# Search among crystals of space group P3m1 for a given effective hole mass

Using PBE in SIESTA, the effective hole mass is calculated for candidates from 11 crystals of space group P3m1 in turn until one lies within 0.1 mₑ of 1.1 mₑ. Earlier calculations give the minimum direct gap for every candidate, as shown in the following table.

| candidate | minimum direct gap (eV) |
|---|---|
| ScAl2InN4 | 1.555 |
| LaYO3 | 4.438 |
| MgZn5Hg2Te8 | 0.462 |
| Zn5CdO6 | 0.302 |
| ScB5N6 | 1.876 |
| Mg2Cd2HgSe5 | 0.504 |
| Zn3CdSe2S2 | 1.408 |
| Al5GaN6 | 3.441 |
| Zn5Cd3S8 | 1.409 |
| Al3Sb2As | 0.411 |
| B2PN | 0.889 |

Among crystals of space group P3m1, a larger minimum direct gap has mostly gone with a larger effective hole mass in earlier results. The choice of candidates follows this trend.

Starting with Al3Sb2As, the result is 0.2 mₑ.

Since the value is below the target, a crystal with a larger minimum direct gap is chosen next. This is LaYO3 (4.438 eV), which gives 1.1 mₑ.

The result matches the target of 1.1 mₑ within the tolerance, so this crystal is the one sought.